## A crystal of specified effective electron mass from crystals that contain zinc

Target: an effective electron mass of 0.125 mₑ within 0.009 mₑ, among 8 crystals that contain zinc. Each candidate is calculated in turn with SCAN in VASP.

Earlier calculations provide the band gap of every candidate, listed below.

| candidate | band gap (eV) |
|---|---|
| RbZn2BO3F2 (R32) | 3.97 |
| ZnSe (zinc blende) | 1.83 |
| ZnCdSn2O6 (Cm) | 1.41 |
| ZnAlPS (R3m) | 2.55 |
| ZnS (wurtzite) | 2.78 |
| RbZn2BBr2O3 (R32) | 4.26 |
| K4ZnP2 (R-3m) | 1.33 |
| CsZnF3 (cubic perovskite) | 4.49 |

The choice is guided by earlier results for crystals that contain zinc: where the band gap is larger, the effective electron mass is mostly larger as well.

1. ZnS comes first and gives 0.198 mₑ.
2. The result is too high, so ZnSe follows, with a smaller band gap of 1.83 eV. It yields 0.122 mₑ.

The result is within the tolerance, and this crystal is the one sought.